We searched 11 crystals of three elements for a maximum zone-centre phonon frequency without LO shift of 190.28 cm⁻¹ within 20.00 cm⁻¹, calculating one candidate at a time with PBE+D3(BJ) in CP2K.

From earlier calculations, the candidates have the following volumes per atom:

```
candidate	structure	volume per atom (Å³)
ZnSiN2	P-6m2	11.61
Si2GeC	P-4m2	14.92
K8SeO3	Pm-3m	25.20
RbPb2I5	I4/mcm	38.92
GeSnO4	I-4m2	12.63
ZnSiN2	P3m1	10.53
LiBiBr4	C2/m	29.62
LiAlTe2	R3m	28.44
In5As4P	I-4	28.23
GaInO3	R-3	11.55
GaInSb2	R3m	32.35
```

For crystals of three elements, earlier results mostly pair a larger volume per atom with a lower maximum zone-centre phonon frequency without LO shift, and this guides the search. First up is K8SeO3: 243.38 cm⁻¹. Above the target, hence In5As4P next, whose volume per atom of 28.23 Å³ is larger. Result: 304.14 cm⁻¹. With In5As4P, the value went the wrong way, which shows that the volume per atom is not the only factor. We go on. Since the value is too high, we pick GaInSb2 with its larger volume per atom (32.35 Å³) and obtain 202.56 cm⁻¹. That matches 190.28 cm⁻¹ within tolerance, and this crystal is the one looked for, found after three runs.